### Which strain along [110] under uniaxial stress gives Y2InPdSn4 (P4/mmm) the wanted volume per atom

For Y2InPdSn4 (P4/mmm), the strain along [110] under uniaxial stress is sought that brings the volume per atom to 23.839 Å³, within 0.020 Å³, using PET-OMat-S calculations in UPET 0.3.1. The accessible settings are limited to -3, -1.5, 0, +1.5 and +3 %.

Starting at +3 %, the value is 24.328 Å³.

The current value is too high, and stretching a crystal usually gives it more volume. This points to 0 % as the next setting. It gives 24.108 Å³.

A straight line through the two latest results meets the target near -3.7 %, so the next run uses -3 % and gives 23.850 Å³.

The value falls within the tolerance, and no further runs are needed.